The mean nearest-neighbour distance of WSe2 (single layer) should reach 2.5212 Å within 0.0004 Å. The biaxial strain in its plane is varied to find the point. Method: PBEsol, program: VASP 6.6.1. Calculations can be done for -0.5, 0, +0.5 and +1 % and for no other settings.

First setting -0.5 %. The value comes out as 2.5185 Å. The result is too low. From physics, stretching a crystal usually moves its atoms apart. That points to +0.5 % as the next setting. +0.5 % gives 2.5242 Å. Drawing a straight line through the two latest runs points to about -0.03 %. So the next run is at 0 %, which gives 2.5213 Å. The value is within the tolerance. The target was 2.5212 Å. Runs made: three runs.